# Mean nearest-neighbour distance of BN (P6_3/mmc) as a function of strain along [1-100] under uniaxial stress

For BN (P6_3/mmc), the strain along [1-100] under uniaxial stress that gives a mean nearest-neighbour distance of 1.441 Å within 0.002 Å is determined with rev-vdW-DF2, using Quantum ESPRESSO 7.5. Only the settings -3, -2, -1 and 0 % are available for runs.

At 0 %, a value of 1.450 Å is obtained in the first run. Because stretching a crystal usually moves its atoms apart, and the value so far is too high, the search was moved to -1 %. A value of 1.440 Å was found. The tolerance is met, and the search is concluded after two runs. Interpolated between the calculated points, the setting for exactly 1.441 Å is about -0.90 %.